The search described below seeks the thickness of a film with (100) faces at which TaSiAs (P4/nmm) has a density of states near the Fermi level of 0.58 states/eV per atom, within 0.02 states/eV per atom, with every run done with r2SCAN in GPAW. Runs are available at 5.2, 7, 8.7 and 10.4 Å and at no other settings, which means the setting in question can only be one of these.

The search begins at 5.2 Å, where the result is 0.77 states/eV per atom. With the first run placed at an extreme setting and its result too high, the remaining choices all lay on one side of it. The search therefore continued with 7 Å, and the result there was 0.58 states/eV per atom. That is close enough to 0.58 states/eV per atom to fall within the tolerance, and no further runs were needed.